One by one, 10 crystals of space group R-3m are calculated with PBEsol+SOC in VASP 6.6.1, with the goal of finding a net spin moment per atom of 0.12 μB within 0.01 μB. The structures used here had previously been relaxed with r2SCAN.

Earlier calculations provide the density of states near the Fermi level for all of the candidates, summarised in the table that follows.

| candidate | DOS within 0.2 eV of the Fermi level (states/eV per atom) |
|---|---|
| BaCoF6 | 0.83 |
| CoNiSe2 | 0.94 |
| NiAuO2 | 0.56 |
| NiCuO2 | 0.55 |
| MnPdO2 | 0.60 |
| AlFeAu2O4 | 0.62 |
| NiAgO2 | 0.58 |
| CoNiS2 | 0.84 |
| CaCoF6 | 0.65 |
| LiNiO2 | 0.55 |

For crystals of space group R-3m, earlier results indicate that the net spin moment per atom is mostly smaller where the density of states near the Fermi level is higher. This relation helps in choosing which candidate to try.

For NiCuO2, the first candidate, the calculated net spin moment per atom is 0.24 μB.

As the value is too high, the next candidate should have a higher density of states near the Fermi level. For CaCoF6, with 0.65 states/eV per atom, the calculation gives 0.12 μB.

The search thus ends with this crystal, which matches the target of 0.12 μB within the tolerance. In total it took two runs.